Among 16 crystals that contain oxygen, we search for a Young's modulus of 64.2 GPa, with a tolerance of 5.0 GPa. The Young's modulus is calculated for one candidate after another, with SevenNet-0 in SevenNet 0.13.0. The table below lists the volume per atom of each candidate. These values come from earlier calculations.

```json
[
  {"candidate": "KNaNbSbO6", "structure": "F-43m", "volume per atom (Å³)": 12.95},
  {"candidate": "TaNbV2O8", "structure": "Pm", "volume per atom (Å³)": 11.74},
  {"candidate": "SnSiO4", "structure": "C222_1", "volume per atom (Å³)": 17.79},
  {"candidate": "Ba3HfO5", "structure": "I4/mcm", "volume per atom (Å³)": 19.43},
  {"candidate": "Ba2LiRuO6", "structure": "Fm-3m", "volume per atom (Å³)": 13.57},
  {"candidate": "Ba2ZrHfSO5", "structure": "Imma", "volume per atom (Å³)": 16.76},
  {"candidate": "MgZn2CdO4", "structure": "I-42m", "volume per atom (Å³)": 13.44},
  {"candidate": "Mg2Zn3O5", "structure": "Imm2", "volume per atom (Å³)": 12.38},
  {"candidate": "In2Ag3BiO6", "structure": "C2/m", "volume per atom (Å³)": 16.43},
  {"candidate": "Ba2GaAuO4", "structure": "P4/mmm", "volume per atom (Å³)": 17.14},
  {"candidate": "Ba2LaVO6", "structure": "C2/m", "volume per atom (Å³)": 15.62},
  {"candidate": "HfZnO3", "structure": "R3c", "volume per atom (Å³)": 11.83},
  {"candidate": "ZrHf2Si3O12", "structure": "P1", "volume per atom (Å³)": 16.29},
  {"candidate": "PtRuO4", "structure": "Cmmm", "volume per atom (Å³)": 11.08},
  {"candidate": "ZrGeO4", "structure": "P2_12_12", "volume per atom (Å³)": 11.23},
  {"candidate": "MgO", "structure": "P4_2/mnm", "volume per atom (Å³)": 12.83}
]
```

The choice was guided by earlier results for crystals that contain oxygen. In that group, those with a larger volume per atom mostly have a lower Young's modulus.

For Mg2Zn3O5, the first candidate, we get 111.5 GPa.

The result is above the target. The next candidate should have a larger volume per atom. We choose Ba2LiRuO6, at 13.57 Å³. It gives 102.6 GPa.

We draw a straight line through the last two results. It meets the target at a volume per atom of about 18.70 Å³. The nearest remaining crystal is Ba3HfO5 (19.43 Å³). Its result is 67.4 GPa.

This is within the tolerance. So this crystal is the one, found after three runs.